Target: a strain normal to the plane of 0.44 % ± 0.10 % for Si5Sn (P3m1). Setting varied: biaxial strain in the (0001) plane. Method: r2SCAN, run in VASP 6.6.1. Only the settings -2.4, -1.2, +1.2 and +2.4 % are available for runs.

A first run at -2.4 % yields 1.03 %. The result so far is too high. As a crystal that is stretched in a plane usually gets thinner across it, the search moves to +1.2 %, which yields -0.47 %.

Drawing a straight line through the last two results puts the target near -1.0 %. The run at -1.2 %, the nearest setting, gives 0.50 %. The result is close enough to 0.44 %, and the search is complete after three runs.